Among 8 films that contain selenium, a crystal with an ionisation energy of 5.35 eV, to within 0.04 eV, was sought. Candidates were calculated one after another with rev-vdW-DF2, using CP2K. The atomic positions and cell shapes were taken from an earlier relaxation with PBE. Values of the band gap for each candidate were available from earlier calculations and are listed in the following table.

| candidate | crystal structure | film | band gap (eV) |
|---|---|---|---|
| Zn4CdSe5(11-20) | R3m | 6.2 Å | 1.7 |
| InAuTeSe(11-20) | R3m | 6.8 Å | 0.2 |
| Ge3TeSeS(010) | Cm | 6.0 Å | 0.6 |
| LiSbSe2(010) | P2_1/m | 8.6 Å | 0.5 |
| GaCuSe2(110) | I-42d | 6.0 Å | 0.8 |
| KSbSe2(001) | P2/c | 12.5 Å | 1.0 |
| TlBiSeS(100) | C2/m | 22.6 Å | 0.6 |
| ZrHfSeO3(010) | – | 10 Å, Se at the surface | 1.9 |

Earlier work on films that contain selenium had shown a general tendency for a larger band gap to accompany a higher ionisation energy, and the search followed this tendency.

1. The first calculation, for Ge3TeSeS(010), yielded 5.18 eV.
2. To raise the result, a candidate with a larger band gap was selected, namely GaCuSe2(110) (0.8 eV). It gave 5.38 eV.

The crystal was therefore the one sought, and the search concluded.